On the choice of biaxial strain in the (001) plane that gives Zr2HfTi2N5 (Immm) a desired density

Calculations with PBEsol in Quantum ESPRESSO are used to determine the biaxial strain in the (001) plane at which Zr2HfTi2N5 (Immm) attains a density of 8.042 g/cm³, to within 0.010 g/cm³. It should be kept in mind that the available settings are restricted to -1, -0.5, 0, +0.5 and +1 %, and no calculation can be performed between or beyond them.

We begin at 0 %, where the calculation gives 8.097 g/cm³.

It is known that stretching a crystal usually lowers its density. With the current value too high, this fixes the side on which the search must continue, and the run with +0.5 % returned 8.043 g/cm³.

With this value inside the tolerance, the search comes to an end.